We search for the biaxial strain in the (100) plane that brings the volume per atom of Ag2PH2Cl (Pm) to 17.34 Å³. The tolerance is 0.02 Å³. All runs use PBE+D3(BJ) in GPAW. We can run at -1, -0.5, 0, +0.5 and +1 %. No other settings are possible.

The search begins with a run at 0 %, which gives 17.43 Å³. So far the result is too high. Since stretching a crystal usually gives it more volume, the next run uses -1 %. The result is 17.25 Å³. The last two runs, joined by a straight line, hit the target near -0.50 %. The closest available setting is -0.5 %, which gives 17.34 Å³. The result lies within the tolerance. No further runs are needed.